The aim is to find the pressure at which InCu2Ag (F-43m) has a change in volume per atom of −1.5 % (tolerance 0.2 %). Calculations were run with PBEsol in Quantum ESPRESSO 7.5. The available settings are limited to 2, 4, 6 and 8 GPa.

At 8 GPa, the starting point, the result is −5.5 %. An undershoot at the very first run, which used the outermost setting, leaves a single direction open. Moving one step in that direction, to 4 GPa, gives −2.9 %. Drawing a straight line through the last two results puts the target near 1.8 GPa. At 2 GPa, the nearest setting available, the value is −1.5 %. The value is accepted, being within the tolerance, and the search ends.